Crystals that contain niobium: locating a crystal with a prescribed formation energy

Among 12 crystals that contain niobium, the aim was to find one with a formation energy of 0.554 eV/atom within 0.040 eV/atom. The formation energy was calculated for one candidate at a time with PET-OMat-S in UPET.

For each candidate, the mean nearest-neighbour distance was already available from earlier calculations and is listed here.

| candidate | structure | mean nearest-neighbour distance (Å) |
|---|---|---|
| TaNb3N4 | R-3m | 2.21 |
| TaNbP2 | C2 | 2.54 |
| Hf3Nb3B4 | Amm2 | 2.25 |
| Sc2TiNbAg4 | Pmm2 | 2.89 |
| Ta3NbW4 | Pmmm | 2.79 |
| NbSiC2 | P-4m2 | 1.97 |
| HfNb3Si4 | Pm | 2.54 |
| Zr2TiNbSi4 | Pmm2 | 2.64 |
| NbWMo | Fmm2 | 2.74 |
| Nb2MoN3 | P4/mmm | 2.16 |
| Nb8GaNi2Si | P422 | 2.59 |
| YNb | CsCl type | 3.15 |

Candidates were selected using the trend found earlier for crystals that contain niobium: a larger mean nearest-neighbour distance mostly came with a higher formation energy.

For Ta3NbW4, the first crystal calculated, the result was -0.063 eV/atom. The value was below the target. A crystal with a larger mean nearest-neighbour distance, YNb at 3.15 Å, was calculated next and yielded 0.528 eV/atom. This crystal was therefore the one sought, and the search ended.